Using PBEsol in VASP 6.6.1, we look for the biaxial strain in the (100) plane at which the minimum direct gap of Na2Si2Se5 (Cmcm) equals 2.473 eV to within 0.008 eV. Keep in mind that calculations are available only at -2.25, -1.5, -0.75 and 0 %, so the answer has to be one of these settings.

At -2.25 %, the first calculation yields 2.314 eV.

A value that is too low at an extreme setting leaves only one direction open. Accordingly, -0.75 % was examined next, and it gave 2.449 eV.

Since the last step helped but did not reach the target, we push on to 0 % and get 2.487 eV.

We have run out of settings. The results for -0.75 % and 0 %, two neighbours in the list, bracket the target of 2.473 eV, but each misses it by more than the tolerance allows. The nearer one is 0 % with 2.487 eV. Linear interpolation between the two suggests a value of about -0.28 % would hit the target.